## Screening films that contain tellurium by ionisation energy

Among 9 films that contain tellurium, the task is to find one with an ionisation energy of 6.0 eV, within 0.1 eV. Candidates were run with LDA in VASP 6.6.1, one by one. Be aware that the structures were not relaxed with the same method. The relaxation was done earlier with PBE. The band gap of each candidate is known from earlier calculations and listed below.

```
candidate          crystal structure    film  band gap (eV)
HgCdTe2(11-20)                   R3m   9.4 Å           0.81
Bi2Sb2Te3Se3(010)                 Cm   8.4 Å           0.81
GeTe(11-20)                      R3m  16.9 Å           0.63
Ge5Te4S(010)                      Cm   8.3 Å           0.77
LiInTe2(110)                   I-42d   9.2 Å           1.56
Na4MgTe2Cl2(100)              I4/mmm   5.9 Å           1.87
ZnCdTeSe(11-20)                  R3m  19.7 Å           0.84
MgTe(110)                zinc blende  11.5 Å           2.32
Ge2SnTe3(010)                     Cm   4.3 Å           0.58
```

Earlier data on films that contain tellurium point the way here. Those with a larger band gap mostly show a higher ionisation energy.

1. The first candidate is LiInTe2(110), whose ionisation energy comes out at 5.8 eV.
2. Below the target, so the search turns to a larger band gap. For Na4MgTe2Cl2(100), with a band gap of 1.87 eV, the result is 5.0 eV.
3. Contrary to the rule of thumb, Na4MgTe2Cl2(100) took the value further from the target. The band gap is evidently not the only factor, so the search carries on. Since the value is too low, the next candidate should have a larger band gap. That is MgTe(110), at 2.32 eV, and it yields 6.0 eV.

The search is finished: this is the crystal that was sought, found after three runs.